Here the aim was a band gap of 2.6 eV, within 0.1 eV, among 16 crystals of four elements. Each candidate was calculated in turn at the PBE0 level in VASP 6.6.1. Each structure had been relaxed with r2SCAN before the present calculations.

Already known for all candidates, the mean atomic mass is shown below.

```
candidate    structure  mean atomic mass (u)
YInCd2O5      P6_3/mmc                    57
Sc2AlIn3N6        Fmmm                    45
AlGaIn2P4          R3m                    56
VZnAsO6             Cm                    32
CaTi2PbO6        I-42m                    44
Ba2ScNbO6       P4/mmm                    51
Sr2ZrTiO6         Pmm2                    41
Ti4PdPt3Si4      P-43m                    83
AlGa4As3P2          Cm                    59
BaHf2SnO6       P4/mmm                    71
Sr2SnPbO6        Fm-3m                    60
NiWPb2O6         Fm-3m                    75
Ag2HgSnS4         Ama2                    83
NaIn2AgSe4          Pc                    85
Mg3ZnCd2O6          Pm                    38
ScGaIn2O6           R3                    44
```

Earlier results for crystals of four elements show that those with a higher mean atomic mass mostly have a smaller band gap, and this trend guided the choice of candidates. For AlGaIn2P4, the first candidate, the calculated band gap is 2.4 eV. Being too low, the value calls for a lower mean atomic mass. For Ba2ScNbO6, with 51 u, the result is 2.4 eV. With the value below the target, we turned to Sc2AlIn3N6, whose mean atomic mass is lower at 45 u, giving 2.6 eV. This crystal is therefore the one sought, and the search ended after three runs.